For Si2GeO6 (C2), the task is to locate the biaxial strain in the (001) plane that gives a density of 3.14 g/cm³, with a tolerance of 0.01 g/cm³. The runs are done with CHGNet 0.3.0 in the chgnet package. The calculations can only be run at the following settings: -3, -2, -1 and 0 %.

A first calculation at 0 % yields 3.00 g/cm³.

As stretching a crystal usually lowers its density, and the present value is too low, the search moves towards −1 %. With this setting we obtain 3.04 g/cm³.

Drawing a straight line through the last two results, we expect the target near −3.5 %. We run the closest available setting, −3 %, and obtain 3.14 g/cm³.

This is within the tolerance of the target, so the search ends here.